Goal: find the pressure at which the Young's modulus of ScAl3 (Cu3Au type) is 284.95 GPa, give or take 5.00 GPa. The calculations are done with PBEsol in VASP. Only a fixed set of settings is available for runs, namely 0, 5, 10, 15 and 20 GPa.

We start at 0 GPa and get 173.93 GPa. The first run already used the setting at one end of the range, and the result came out too low. That leaves only the settings on one side, so the next run uses 10 GPa, which gives 232.62 GPa.

From a straight line through the last two points, the target should be at roughly 18.9 GPa. At 20 GPa, the nearest setting, we get 282.98 GPa. That lands within the tolerance, so we are done after three runs.